I want to know at what pressure the band gap of GaP (R-3m) comes to 0.494 eV, within 0.009 eV, and I determine this from PBEsol calculations run in GPAW 26.7.0. My runs are limited to 0, 4, 8 and 12 GPa.

My first setting was 0 GPa, which gives 0.679 eV. The first run was at the end of the setting range, and its value was too high. With only one direction left, I moved to 8 GPa, which gave 0.562 eV. The straight line through the last two results meets the target at about 12.6 GPa. At 12 GPa, the closest setting, the result is 0.498 eV. This value is acceptable, and I stopped the search.